Candidate search for a given electron affinity among films with (10-10) faces

13 films with (10-10) faces are candidates. Goal: electron affinity 3.48 eV within 0.10 eV. The electron affinity of each is computed in turn with PBE in VASP. Geometry relaxation was done separately, with PBEsol.

Earlier calculations give the following values of band gap for the candidates.

```
candidate          crystal structure                     film  band gap (eV)
SiGe3(10-10)                  P6_3mc         10.3 Å, H-capped            0.8
ZnO(10-10)                  wurtzite                   11.2 Å            0.9
BaNaP(10-10)                   P-62m                    6.8 Å            0.5
SnC(10-10)                  wurtzite         15.4 Å, H-capped            1.5
Sc2AlGa3N6(10-10)               P31m                   14.8 Å            2.0
GaAs(10-10)                 wurtzite                    3.5 Å            1.7
AlIn3N4(10-10)                     –  12 Å, Al at the surface            0.5
MgO(10-10)                         –  12 Å, Mg at the surface            3.1
CdTe(10-10)                   P3_121                    9.1 Å            0.6
BN(10-10)                   wurtzite                    4.4 Å            4.5
Mg3ZnO4(10-10)                     –  12 Å, Zn at the surface            2.2
Sn3Se2S(10-10)                 P-3m1                   10.8 Å            0.2
SiC(10-10)                    P6_3mc          5.3 Å, H-capped            3.2
```

Among films with (10-10) faces, a larger band gap mostly goes with a smaller electron affinity, according to earlier results. The search uses this. The first candidate is MgO(10-10), with an electron affinity of 2.16 eV. The value is too low. GaAs(10-10), with a smaller band gap of 1.7 eV, comes next and gives 3.52 eV. This crystal satisfies the search for 3.48 eV. Total: two runs.